Target: a mean nearest-neighbour distance of 2.4008 Å for WS2 (P6_3/mmc), within 0.0010 Å. Variable: biaxial strain in the (0001) plane. Method: PET-OMat-S+D3(BJ) in UPET. Only the following settings are available: -2, -1, 0, +1 and +2 %.

At 0 %, the first run gives 2.4072 Å. Because stretching a crystal usually moves its atoms apart and the current value is too high, the next setting to try is −1 %. This yields 2.4012 Å. This lies within the tolerance. The search ends.